# Which of the crystals that contain selenium has the desired maximum zone-centre phonon frequency without LO shift?

Which of 10 crystals that contain selenium has a maximum zone-centre phonon frequency without LO shift of 203.58 cm⁻¹, within 5.00 cm⁻¹? The maximum zone-centre phonon frequency without LO shift is calculated with PBE in the unnamed plane-wave code, one candidate at a time. Each candidate's mean nearest-neighbour distance is known from earlier work of this kind and is shown in the following table.

| candidate | structure | mean nearest-neighbour distance (Å) |
|---|---|---|
| HgSe | zinc blende | 2.7108 |
| La4Se3S | Pm-3m | 3.0270 |
| Li2CdSiSe4 | I-4 | 2.4207 |
| Zn6Te2SeS3 | P31m | 2.4257 |
| Hg6TeSe4S | P3m1 | 2.6955 |
| SrEuSe2 | P4/mmm | 3.1050 |
| ZnHg3Se3S | R3m | 2.5169 |
| KSbSe2 | P2/c | 2.7741 |
| Cd3Hg3Se5S | P3m1 | 2.6684 |
| GaInSe3 | P6_3/mmc | 2.6292 |

Earlier results for crystals that contain selenium show that those with a larger mean nearest-neighbour distance mostly have a lower maximum zone-centre phonon frequency without LO shift, and this guides the choice among the candidates. Calculated first, ZnHg3Se3S has a maximum zone-centre phonon frequency without LO shift of 251.76 cm⁻¹. Too high, then. Moving to a larger mean nearest-neighbour distance leads to Cd3Hg3Se5S (2.6684 Å), for which the calculation returns 237.06 cm⁻¹. Linear estimation gives a mean nearest-neighbour distance of about 3.0134 Å for the target. Among the candidates left, La4Se3S lies nearest at 3.0270 Å, and its result is 203.20 cm⁻¹. That matches the target of 203.58 cm⁻¹, so this crystal is the one being looked for.